In this example we search for a value of the biaxial strain in the (001) plane. At that value, the volume per atom of GaB2PN2 (I-4m2) should be 9.85 Å³, give or take 0.02 Å³. We use PBEsol in Quantum ESPRESSO 7.5 for every run. Only the following settings can be chosen for a run: 0, +1.2, +2.4 and +3.6 %.

We begin at +3.6 %. The first run gives 10.00 Å³. The current value is too high. Here the physics helps, since stretching a crystal usually gives it more volume. The next setting is therefore +1.2 %. It gives 9.70 Å³. From the last two runs, a linear estimate gives about +2.4 %. The nearest available setting is +2.4 %. It yields 9.85 Å³. This is within the tolerance. So the search stops here.